This search uses G0W0@PBE in VASP 6.6.1 to find out at which biaxial strain in the (0001) plane the minimum direct gap of BN (P-6m2) comes to 6.36 eV, within 0.01 eV. The structures used here had been relaxed beforehand with a different method, rev-vdW-DF2. The available settings are limited to -2.4, -1.6, -0.8 and 0 %.

We start at -0.8 %, which gives 6.19 eV.

The result falls short of the target. To see which way to go, a second run at -1.6 % follows, giving 6.28 eV.

Using a straight line through the two latest runs, the estimate is about -2.31 %. The nearest setting available is -2.4 %. Result: 6.37 eV.

That falls within tolerance, which finishes the search in three runs.